At which biaxial strain in the (0001) plane does the strain normal to the plane of BN (P-6m2) come to −0.382 %, within 0.030 %? This is determined here with GFN1-xTB calculations carried out in tblite 0.8.0. The calculations are possible at the settings -1.6, -0.8, +0.8 and +1.6 % and at no others.

The search begins at −1.6 %, where the result is 0.280 %. A crystal that is stretched in a plane usually gets thinner across it, as is known from physics. With the current value too high, this fixes the side on which the next setting lies, and −0.8 % was therefore run. Its result was 0.047 %. Drawing a straight line through the last two runs places the target near +0.67 %. The closest setting that can be used is +0.8 %, and there the result is −0.155 %. The change was in the right direction, though too small, and the setting is therefore taken further, to +1.6 %. The result is −0.389 %. This is within the tolerance, and the search ends here after four runs. By interpolation between the calculated results, exactly −0.382 % would correspond to a setting of about +1.576 %.

The runs discussed so far are summarised in the table below, which keeps the order in which they were performed.

| strain (%) | normal strain (%) |
|---|---|
| −1.6 | 0.280 |
| −0.8 | 0.047 |
| 0.8 | −0.155 |
| 1.6 | −0.389 |